# Density of GaIn3Se3S (P3m1) versus biaxial strain in the (0001) plane: search for a target value

Target: a density of 5.20 g/cm³ for GaIn3Se3S (P3m1), within 0.01 g/cm³. The biaxial strain in the (0001) plane is varied, and each run is calculated with SevenNet-l3i5+D3(BJ) in SevenNet 0.13.0. Calculations are available only at -1.5, -0.75, 0, +0.75 and +1.5 %.

At 0 %, the first run yields 5.14 g/cm³. The result so far is too low. The search continues on the side indicated by the fact that stretching a crystal usually lowers its density, with -1.5 % giving 5.24 g/cm³. The last two runs, joined by a straight line, point to about -0.90 %. The nearest setting, -0.75 %, gives 5.19 g/cm³. This lies within the tolerance, and the search is complete.